Biaxial strain in the (110) plane required for a target band gap in Sr2ZrTiO6 (I4/m)

This section finds, by PBEsol calculations in VASP 6.6.1, the biaxial strain in the (110) plane at which the band gap of Sr2ZrTiO6 (I4/m) comes within 0.01 eV of 2.62 eV. The crystal structures were relaxed beforehand with PBE. Calculations are available only at -3, -1.5, 0, +1.5 and +3 %.

At 0 %, the calculation yields 2.57 eV.

The value falls short of the target. One run does not show which way to go, so the next is at -3 %, giving 2.62 eV.

This meets the target within the tolerance. No further runs were made.